Target: a minimum direct gap of 0.710 eV, within 0.040 eV. Candidates: 11 crystals of space group Amm2 that contain arsenic. Method: PBEsol in Quantum ESPRESSO 7.5, one candidate per run. The table lists the volume per atom for each candidate, taken from earlier calculations.

```
candidate	volume per atom (Å³)
GaIn3AsP3	24.6
Al4SbAs3	24.4
Al4AsP3	21.0
SrCa3Zn2As4	28.2
Al4SbAs2P	23.7
Al4As3P	22.3
Al4Sb3As	27.5
AlGa2InAs4	24.1
Al2Ga2AsP3	20.9
MgSiAs2O8	11.3
AlGaIn2AsP3	23.3
```

Earlier results for crystals of space group Amm2 that contain arsenic show that a larger volume per atom mostly goes with a smaller minimum direct gap. This guides the choice. The first run, on Al2Ga2AsP3, yields 1.314 eV. This is too high, so the next candidate has a larger volume per atom: GaIn3AsP3, at 24.6 Å³. It gives 0.390 eV. By a linear estimate from the last two results, the target lies near a volume per atom of 23.3 Å³. The closest candidate left is AlGaIn2AsP3 (23.3 Å³), which yields 0.708 eV. With this result, the crystal sought is found after three runs.